## How the pressure sets the exciton binding energy of RuC3Br2O3 (C2/m)

For RuC3Br2O3 (C2/m), we look for the pressure that brings the exciton binding energy to 1.13 eV, allowing a tolerance of 0.04 eV. Each run is a G0W0+BSE calculation in VASP 6.6.1. Before these calculations, the structures were relaxed with a different method, HSE06+D3. The settings open to us are limited to 0, 2, 4 and 8 GPa, so only these can be considered.

At 0 GPa, the first calculation yields 1.69 eV. Too high at the first, end-of-range setting. That leaves settings on one side only. The next, 4 GPa, gives 1.21 eV.

The last step went the right way but not far enough, so we go further, to 8 GPa. This gives 1.01 eV. The search ends without a matching setting. The settings 4 GPa and 8 GPa are neighbours, and the target of 1.13 eV lies between their results, but neither result falls within the tolerance. The closer of the two is 4 GPa, with 1.21 eV. A straight line between the two results would reach the target at about 5.6 GPa.